# Finding the shear strain between [001] and [100] that gives TiPd (Pmma) a target mean nearest-neighbour distance

At which shear strain between [001] and [100] does TiPd (Pmma) attain a mean nearest-neighbour distance of 2.7099 Å, within 0.0009 Å? r2SCAN calculations in the unnamed code address this. We considered exclusively the values 0, +1.12, +2.25 and +3.38 %.

A first calculation at +1.12 % returns 2.7161 Å. This is too high, and one run does not indicate the direction, so a second run at +2.25 % follows. It gives 2.7104 Å. Since this matches the target of 2.7099 Å within the tolerance, no further runs are needed.